For SnS2 (CdI2 type), the biaxial strain in the (0001) plane is varied until the volume per atom is within 0.03 Å³ of 22.59 Å³. The runs use PET-MAD-S 1.6+D3(BJ) in UPET 0.3.1. No runs can be made at settings other than -1, -0.5, 0, +0.5 and +1 %.

The search begins at 0 %, which gives 22.89 Å³. So far the result is too high. It is known that stretching a crystal usually gives it more volume. This points to −0.5 % as the next setting, and it gives 22.74 Å³. From a straight line through the two latest points, the target lies at about −1.00 %. At −1 %, the nearest setting, the result is 22.59 Å³. This is within the tolerance, and the search ends here.